### A target bulk modulus among crystals that contain aluminium

We are looking for a crystal among 11 crystals that contain aluminium whose bulk modulus is 202.2 GPa to within 6.0 GPa. The bulk modulus is calculated for one candidate after another, using MACE-MPA-0 in MACE. Before starting, it helps to look at the mean nearest-neighbour distance of the candidates, which earlier calculations have already provided.

| candidate | structure | mean nearest-neighbour distance (Å) |
|---|---|---|
| AlGaBN3 | C222_1 | 1.7135 |
| YAlCo3Si | P6_3/mmc | 2.4630 |
| Al2BN3 | P3m1 | 1.7226 |
| Al5As4P | I-4 | 2.4289 |
| AlCu2Au | Pmmm | 2.5968 |
| NbAlO4 | Pbcn | 1.9050 |
| Al3Ga4InSb8 | P1 | 2.6910 |
| Eu2ZnAl3 | R-3m | 2.9990 |
| TaMn4Al8 | I4/mmm | 2.5464 |
| BaSrAlGa7 | Cm | 2.7830 |
| ScZrAl | P3m1 | 2.8728 |

To choose among the candidates, we relied on a trend seen in earlier results for crystals that contain aluminium: a larger mean nearest-neighbour distance mostly goes with a lower bulk modulus.

1. We begin the search with ScZrAl and obtain a bulk modulus of 81.1 GPa.
2. That lies below the target, so we move to NbAlO4, which has a smaller mean nearest-neighbour distance of 1.9050 Å. The calculation gives 208.0 GPa.

With 208.0 GPa, NbAlO4 is a crystal that meets the target. That took two runs.